## Locating a chosen mean nearest-neighbour distance among crystals that contain phosphorus

The search concerns 9 crystals that contain phosphorus, and the goal is a mean nearest-neighbour distance of 2.64 Å, within 0.02 Å. With rev-vdW-DF2 in CP2K, the candidates are calculated one at a time.

Already available for all candidates is the mean atomic mass, listed in the following table.

```json
[
  {"candidate": "InB3P2N2", "structure": "Cm", "mean atomic mass (u)": 29.7},
  {"candidate": "LiZnPTeSe3", "structure": "P1", "mean atomic mass (u)": 66.8},
  {"candidate": "BaZn2P2", "structure": "P-3m1", "mean atomic mass (u)": 66.0},
  {"candidate": "AlIn2Bi2P", "structure": "I-4m2", "mean atomic mass (u)": 117.6},
  {"candidate": "As4PI", "structure": "P4mm", "mean atomic mass (u)": 76.3},
  {"candidate": "Al3InP3N", "structure": "Pmm2", "mean atomic mass (u)": 37.8},
  {"candidate": "WMoP2I2", "structure": "P-6m2", "mean atomic mass (u)": 99.3},
  {"candidate": "CdGeAsP", "structure": "R3m", "mean atomic mass (u)": 72.7},
  {"candidate": "GaIn3Sb2P2", "structure": "R3m", "mean atomic mass (u)": 90.0}
]
```

Earlier results for crystals that contain phosphorus show that those with a higher mean atomic mass mostly have a larger mean nearest-neighbour distance. This trend guides the choice of candidates. The search starts with GaIn3Sb2P2. Its mean nearest-neighbour distance is 2.61 Å. The result lies below the target. The next candidate therefore has a higher mean atomic mass, namely WMoP2I2 at 99.3 u, and gives 2.65 Å. This crystal is the one sought, and the search ends after two runs.